Searching among crystals that contain cadmium for a wanted effective hole mass

The goal is to find which of 15 crystals that contain cadmium has an effective hole mass of 0.524 mₑ, within 0.050 mₑ. The effective hole mass is calculated with rev-vdW-DF2 in Quantum ESPRESSO, one candidate at a time.

The table below lists the minimum direct gap of each candidate. These values come from earlier calculations.

| candidate | minimum direct gap (eV) |
|---|---|
| CdPbSeS (R3m) | 1.23 |
| MgCdSn2O4 (Pm) | 1.24 |
| CdPbCl4 (P2/m) | 3.53 |
| CdSnCl4 (C2/m) | 3.15 |
| CdPSe3 (R-3) | 1.25 |
| CdSnS2 (R3m) | 0.90 |
| Mg2CdSnO4 (Pm) | 1.01 |
| CdSn3O4 (P4mm) | 1.25 |
| CdPb2Br6 (P3m1) | 2.20 |
| HfCdCl6 (R-3m) | 3.71 |
| Cd3Bi2S2Cl8 (C2/m) | 2.73 |
| CdSn3O4 (Cm) | 0.98 |
| Cd3SnBr8 (P-6m2) | 1.81 |
| CdSnI3Br (Cm) | 2.18 |
| MgCdO2 (P4/nmm) | 1.42 |

Earlier results for crystals that contain cadmium show a trend. Those with a larger minimum direct gap mostly have a larger effective hole mass. We use this to guide the choice.

The search begins with Cd3Bi2S2Cl8. Its effective hole mass is 1.708 mₑ. This is too high. The next choice is MgCdO2, which has a smaller minimum direct gap of 1.42 eV. Its result is 0.745 mₑ. Following a linear estimate, the target should lie at a minimum direct gap of about 1.12 eV. No remaining crystal is closer to this than CdPbSeS, at 1.23 eV. Its result is 0.493 mₑ. This crystal meets the target. No further candidates need to be checked.